Here is how I looked for the strain along [100] under uniaxial stress that brings the transverse strain of La2Ga8Co (P4/mmm) to 0.24 %, within 0.05 %. All runs used PET-OMat-S in UPET 0.3.1. The setup allows runs at -2, -1, +1 and +2 %, but not at any other setting.

First I tried -2 % and got 0.51 %. With the current value too high, and given that a crystal that is stretched in one direction usually shrinks across it, the sensible next step was -1 %. It produced 0.25 %. With that, the target of 0.24 % is met within the tolerance, and the search is done.